Selecting among crystals of space group P6_3/mmc by linear thermal expansion coefficient at 300 K

Out of 12 crystals of space group P6_3/mmc, one with a linear thermal expansion coefficient at 300 K of 16.23 ×10⁻⁶/K is wanted, within 1.00 ×10⁻⁶/K. The linear thermal expansion coefficient at 300 K of each candidate is calculated separately, with PET-OMAD-S in UPET.

Previous calculations provide the bulk modulus for all candidates, summarised here.

| candidate | bulk modulus (GPa) |
|---|---|
| K3As | 13 |
| Li3N | 70 |
| SrMg2 | 24 |
| OsB2 | 304 |
| Na3As | 23 |
| Li3As | 34 |
| Cu | 152 |
| KZnP | 38 |
| ScInO3 | 159 |
| ZrBeSi | 132 |
| BaAuSb | 49 |
| LiZn3 | 66 |

For crystals of space group P6_3/mmc, earlier results indicate that the linear thermal expansion coefficient at 300 K is mostly smaller where the bulk modulus is higher. The choice of candidates follows this trend.

The search begins with KZnP. Its linear thermal expansion coefficient at 300 K is 18.12 ×10⁻⁶/K. This is too high, so the next candidate has a higher bulk modulus: LiZn3, whose bulk modulus is 66 GPa. It gives 33.97 ×10⁻⁶/K. Against expectation, LiZn3 lies further from the target. The bulk modulus alone does not decide the outcome, so the search goes on. Since the value is too high, the next choice is Cu, with a higher bulk modulus of 152 GPa. The result is 15.56 ×10⁻⁶/K. The result lies within the tolerance, which makes this the crystal the search set out to find.